Which of 10 crystals that contain selenium has a volume per atom of 31.241 Å³, within 0.400 Å³? Candidates are calculated one by one with r2SCAN in VASP.

For all candidates, the mean atomic mass is available beforehand:

```
candidate,structure,mean atomic mass (u)
CaMgInAgSe4,I-4,75
Hf2SeN2,P-3m1,93
Cd4SnSe5,R-3m,96
In2BiSe4,P4/nnc,108
Bi2SbSe3,P-3m1,129
KSeCN,Pbcm,36
Pb3TeSe2,C2/c,151
Zn2CdSe2S,Imm2,72
Cs2Ta2Se3S3,P3m1,96
Zn4Se3S,Amm2,66
```

In earlier results on crystals that contain selenium, mean atomic masses and volumes per atom mostly rise together: a higher mean atomic mass, a larger volume per atom. That guides the choice.

The first candidate is Cd4SnSe5. Its volume per atom comes out as 23.808 Å³.

Below target, so Pb3TeSe2 is chosen for its higher mean atomic mass of 151 u. It yields 31.270 Å³.

That matches 31.241 Å³ within the tolerance, so this is the crystal.